### Which of the crystals of three elements has the wanted band gap

Among 15 crystals of three elements, one with a band gap of 0.511 eV, within 0.060 eV, is sought. Calculations with rVV10 in VASP are run one candidate at a time.

Earlier calculations give the formation energy of each candidate. The table lists these values.

```
candidate,formation energy (eV/atom)
GeSn2C2 (R3m),0.68
GaB2N3 (R32),-0.51
GaB2As3 (Imm2),0.04
CrCu2S4 (P-42m),-0.47
Sc4Te5Se (Cm),-1.09
GeSnTe2 (Pmc2_1),-0.17
WTeSe (P6_3mc),-0.18
InB5N6 (P-6m2),0.40
Au2Ge2Te5 (P-3m1),-0.05
Th2SeS5 (Pm),-1.63
Mg3Sb2As4 (P-43m),-0.11
Sc2Ge2Te5 (P-3m1),-0.66
AlB5P6 (P-62m),0.03
Ni2IrSi6 (P-3m1),-0.28
CdGe2Br6 (P-3m1),-0.96
```

We choose candidates using a trend in earlier results for crystals of three elements. In these, the band gap is mostly smaller when the formation energy is higher.

The search begins with GeSn2C2. Its band gap is 0.000 eV.

The value falls short of the target. GaB2As3, whose formation energy is lower at 0.04 eV/atom, is calculated next. It gives 0.545 eV.

This matches the target of 0.511 eV. The search stops with this crystal.